**Determination of the strain along [001] under uniaxial stress that yields a target transverse strain in NiB (Cmcm)**

The target is a transverse strain of 0.53 % for NiB (Cmcm), within 0.05 %. The corresponding strain along [001] under uniaxial stress is located by a sequence of PBEsol calculations in the unnamed code. Calculations can be carried out only at -1.5, -0.75, +0.75 and +1.5 %.

The initial run is made at -0.75 % and yields 0.27 %. The current value is too low. It is known that a crystal that is stretched in one direction usually shrinks across it. The search therefore moves to -1.5 %, which yields 0.53 %. The target, 0.53 %, is thus reached within the tolerance after two runs.